**Which of the crystals of four elements has the wanted maximum zone-centre phonon frequency without LO shift**

The search covers 12 crystals of four elements. Goal: a maximum zone-centre phonon frequency without LO shift of 357.3 cm⁻¹, within 7.0 cm⁻¹. Each candidate is run separately with PBE in GPAW. The mean nearest-neighbour distance of every candidate is known from earlier calculations and listed below.

\begin{tabular}{lrr}
\hline
candidate & structure & mean nearest-neighbour distance (Å) \\
\hline
CoRuSiGe & P4mm & 2.50 \\
AlGaBiP & Pmm2 & 2.52 \\
TiTl2As2S6 & P-3 & 2.47 \\
RbZn2AsS & I-4m2 & 2.51 \\
GaAgTeSe & P4/mmm & 2.85 \\
Ca4SeCI2 & C2/m & 2.78 \\
Cs2NaYF6 & Fm-3m & 2.42 \\
Mg2ZnCdSe4 & P4mm & 2.72 \\
Al2GaSbAs2 & Cm & 2.52 \\
Hf2Si2SeS & P4mm & 2.64 \\
KLiPdBr4 & Pmmm & 2.70 \\
BaPbPI & Pmm2 & 2.99 \\
\hline
\end{tabular}

Among crystals of four elements, those with a larger mean nearest-neighbour distance mostly have a lower maximum zone-centre phonon frequency without LO shift, according to earlier results. The choice follows that.

Mg2ZnCdSe4 comes first, with a maximum zone-centre phonon frequency without LO shift of 231.3 cm⁻¹. The last result is below the target, so the search moves to a smaller mean nearest-neighbour distance. TiTl2As2S6, with 2.47 Å, gives 352.2 cm⁻¹. That matches 357.3 cm⁻¹ within the tolerance, so this is the crystal.